**Setting the band gap of InAlN2 (P3m1) by biaxial strain in the (0001) plane**

At which biaxial strain in the (0001) plane does the band gap of InAlN2 (P3m1) reach 0.996 eV, within 0.006 eV? AM05 calculations in SIESTA answer this. Calculations are available only at -1.6, -0.8, 0, +0.8 and +1.6 %.

Starting at +1.6 %, the value is 1.057 eV. The opening run, at an extreme setting, gave too high a value. That leaves settings on a single side. Next is 0 %, with a result of 1.014 eV. A straight line through the two latest results meets the target near -0.67 %, so the next run uses -0.8 % and gives 0.985 eV. The search ends without a match. The neighbouring settings -0.8 % and 0 % give results on either side of 0.996 eV, both outside the tolerance. -0.8 % comes closest, with 0.985 eV. Linear interpolation puts the target at about -0.50 %.